The task is to find which of 14 crystals of space group R3m has a minimum direct gap of 1.321 eV, within 0.100 eV. The minimum direct gap is computed with mBJ in VASP, one candidate at a time. Structural relaxation was done separately, with PBEsol, ahead of the calculations reported here. The mean atomic mass is already known for every candidate and is listed below.

| candidate | mean atomic mass (u) |
|---|---|
| Zn3Cd5Se7S | 84 |
| Ga3AlAs4 | 67 |
| ScAgO2 | 46 |
| ZrHf2Ge2O10 | 50 |
| BaTiO3 | 47 |
| Si3SnO8 | 28 |
| Mg3GaInO6 | 32 |
| Zn2Cd3Se2S3 | 72 |
| Mg2Zn3O5 | 32 |
| Cd4HgSe4S | 100 |
| AlGaIn2N4 | 48 |
| ZnBe3Te4 | 75 |
| ZnTe | 96 |
| Zn3GaInO6 | 43 |

In earlier results for crystals of space group R3m, candidates with a higher mean atomic mass mostly showed a smaller minimum direct gap. That trend guides the selection here. The first candidate is ZnTe, and its minimum direct gap comes out at 2.573 eV. To bring the value down toward the target, we try a higher mean atomic mass. Cd4HgSe4S, at 100 u, gives 1.262 eV. That result is within the tolerance, so this crystal is the one sought.